# Which pressure brings the entropy at 298 K of MgSiO3 (R-3) to a set value

The task is to find the pressure at which the entropy at 298 K of MgSiO3 (R-3) reaches 10.14 J/(K·mol of atoms), within 0.05 J/(K·mol of atoms). We answer it with PBEsol calculations in VASP 6.6.1. Here the available settings are 0, 3, 6, 9 and 12 GPa, and results exist for no others.

Starting at 0 GPa, the result is 10.94 J/(K·mol of atoms). We started at one end of the available settings, and the value there is too high. Only the settings on the opposite side can help, so the next run uses 3 GPa and yields 10.64 J/(K·mol of atoms). A straight line through the last two runs reaches the target at about 8.0 GPa. The nearest available setting is 9 GPa, which gives 10.13 J/(K·mol of atoms). With this result inside the tolerance, the search is finished.